### Searching over the strain along [100] under uniaxial stress for a wanted density of Ba2ZrTaO6 (P4/mmm)

Here we search for the strain along [100] under uniaxial stress that gives Ba2ZrTaO6 (P4/mmm) a density of 7.679 g/cm³, to within 0.009 g/cm³. The calculations are done with PBEsol, using SIESTA. To answer this, we work with a short list of settings: -2, -1, 0, +1 and +2 %. No other settings can be used for the runs.

To start, we run the calculation at +1 %. It gives 7.545 g/cm³. The value so far is too low. We know that stretching a crystal usually lowers its density, so the next setting should lie on the side this points to. We try -1 %, which gives 7.635 g/cm³. A linear estimate from the last two runs puts the target at about -2.0 %. The nearest setting we can use is -2 %, which gives 7.681 g/cm³. That result lies within the tolerance, and we can stop here. The search took three runs.